# Search for a target elastic constant C44 among crystals that contain lanthanum

This section looks for an elastic constant C44 of 43.76 GPa, to within 3.00 GPa, among 12 crystals that contain lanthanum. The elastic constant C44 of each candidate is computed separately with MACE-MPA-0 in MACE.

Values of the mean nearest-neighbour distance for all candidates were available from earlier calculations and are collected below.

```
candidate	structure	mean nearest-neighbour distance (Å)
LaLuAl2O6	P-3m1	1.95
La3YCl4O4	I4mm	2.59
LaNiBP	P4/nmm	2.25
La2ScAlO6	Fm-3m	2.08
KLaHf2O6	Fm-3m	2.23
LaLuCu2Te2O2	P4mm	2.46
LaCd2Ge2	P-3m1	2.85
LaNi4Au	P-6m2	2.58
La2AsO2	I4/mmm	2.56
CaLa2CdAg4	P4/mmm	3.21
LaAl3Ag2	P6/mmm	2.82
Ba2LaVCu2O8	P4/mmm	2.11
```

Since earlier results for crystals that contain lanthanum mostly pair a larger mean nearest-neighbour distance with a lower elastic constant C44, the candidates are chosen accordingly.

The first candidate is La2ScAlO6, with an elastic constant C44 of 79.29 GPa. This lies above the target. With its larger mean nearest-neighbour distance of 2.46 Å, LaLuCu2Te2O2 is calculated next and gives 3.62 GPa. Joining the last two results by a straight line gives about 2.26 Å as the mean nearest-neighbour distance for the target. LaNiBP, with 2.25 Å, is nearest among those left and gives 19.72 GPa. This lies below the target. With its smaller mean nearest-neighbour distance of 2.11 Å, Ba2LaVCu2O8 is calculated next and gives 42.99 GPa. The crystal matches the target value 43.76 GPa within the tolerance, which ends the search.